There are 13 crystals of space group P1 to choose from. We look for one with an effective hole mass of 0.8 mₑ, within 0.1 mₑ, calculating one candidate at a time with mBJ in VASP. The crystal structures had been relaxed beforehand with a different method, r2SCAN. The following table gives the band gap of the candidates. The values come from earlier calculations.

```
candidate       band gap (eV)
MgZn2CdO4                 2.7
MgZn3Cd2O6                2.3
AlGa10InSb8As4            0.7
Mg4Ga2Ag2Se3S5            3.0
Mg3Si2Ge2SnN8             2.5
Cs4Te3Se3                 1.3
Mg2GeSnAsP3               2.1
Mg3ZnSi2Ge2N8             4.3
MgZn3Cd4O8                1.9
Mg3CdSi2Ge2N8             3.6
MgZnCdO3                  2.8
ZrZnCu2Se3S               1.1
Zn3CdSi2Ge2O12            4.2
```

Earlier results for crystals of space group P1 show that those with a larger band gap mostly have a larger effective hole mass. This trend guides the choice of the next candidate. We begin with MgZn3Cd4O8, which gives 1.0 mₑ. The next candidate, Cs4Te3Se3, has a smaller band gap of 1.3 eV, since the last result was too high. It gives 2.8 mₑ. The result for Cs4Te3Se3 moved away from the target, against the rule of thumb. The band gap is evidently not all that counts. The search continues. The next candidate, AlGa10InSb8As4, has a smaller band gap of 0.7 eV, since the last result was too high. It gives 0.1 mₑ. By a linear estimate from the last two results, the target corresponds to a band gap near 0.9 eV. The closest remaining candidate is ZrZnCu2Se3S (1.1 eV), which yields 0.8 mₑ. With this result the target is met within the tolerance. This crystal is the answer, and the search took four runs.